Using PBE+D3(BJ) in the unnamed plane-wave code, I searched for the strain along [11-20] under uniaxial stress at which the calculated volume per atom of WTeSe (P6_3mc) equals 21.764 Å³ to within 0.020 Å³. Calculations can be carried out only at the following settings: -1, 0, +1 and +2 %.

I started the search at 0 %, which gave 21.921 Å³. Given that stretching a crystal usually gives it more volume, and that the value so far was too high, the appropriate next setting was -1 %. At this setting I found 21.771 Å³. The result agrees with the target within the tolerance, and the search was complete after two runs.